This search looks for the biaxial strain in the (100) plane at which the volume per atom of Cd2SnSe3 (I4/mmm) equals 25.34 Å³, to within 0.06 Å³. All runs are done with PBE in VASP. The available settings are -2.4, -1.2, 0, +1.2 and +2.4 %, and no others can be run.

The first run, at 0 %, gives 25.02 Å³. The current result is too low, and stretching a crystal usually gives it more volume. The search therefore continues with +1.2 %, which gives 25.35 Å³. That meets the target within the tolerance, so the search finishes with two runs.